Goal: a pressure of 27 GPa for B (diamond), within 1 GPa, by choice of volume per atom. The runs are done with RPBE in the unnamed plane-wave code. The choice of settings is limited to 7.456, 7.794, 8.133 and 8.472 Å³.

Starting at 8.133 Å³ gives 7 GPa.
So far the result is too low. We know that a smaller volume means a higher pressure. This points to 7.456 Å³ as the next setting, which gives 27 GPa.
This meets the target of 27 GPa within the tolerance, and the search stops.